We determine, through calculations with EAM in LAMMPS, the biaxial strain in the (100) plane at which the density of NiCu3 (Cmmm) equals 8.99 g/cm³ within 0.03 g/cm³. Only the settings -2.4, -1.2, 0, +1.2 and +2.4 % were available for the calculations, and any answer must be drawn from them.

Starting at 0 %, the calculation returns 8.86 g/cm³. The value so far was too low. Because stretching a crystal usually lowers its density, the next run used -1.2 %, which gave 8.98 g/cm³. The result falls within the tolerance, which ends the search after two runs.